Picking a crystal by its band gap: a look at crystals of space group C2

The search is for one of 11 crystals of space group C2 with a band gap of 3.92 eV, give or take 0.10 eV. Each candidate is calculated in turn with LDA in VASP 6.6.1. These calculations start from structures that had already been relaxed with another method, PBE.

Here is the known mean atomic mass for each candidate:

| candidate | mean atomic mass (u) |
|---|---|
| YSc3AlGaN6 | 33.71 |
| Si3GeC2 | 30.15 |
| Ge3Se2O4 | 48.87 |
| Sn3Se2O4 | 64.23 |
| Sc4Se2SO3 | 41.78 |
| YSc4GaN6 | 35.21 |
| Si3Se2O4 | 34.02 |
| Ti2Si3Ge | 42.10 |
| YAl4GaN6 | 29.22 |
| Sb2AsPO10 | 36.39 |
| ScGaSi2O7 | 25.71 |

Among crystals of space group C2, a higher mean atomic mass has mostly gone together with a smaller band gap in earlier results. That helps decide which candidate to try.

1. YSc3AlGaN6 goes first, and its band gap comes out at 0.89 eV.
2. The result is below the target, so we turn to a crystal with a lower mean atomic mass, namely YAl4GaN6 (29.22 u), which gives 2.96 eV.
3. A straight line through the last two results puts the target at a mean atomic mass of about 27.14 u. Of the crystals left, ScGaSi2O7 comes closest, at 25.71 u, and it gives 3.88 eV.

That matches the target of 3.92 eV, so this crystal is the one the search was after.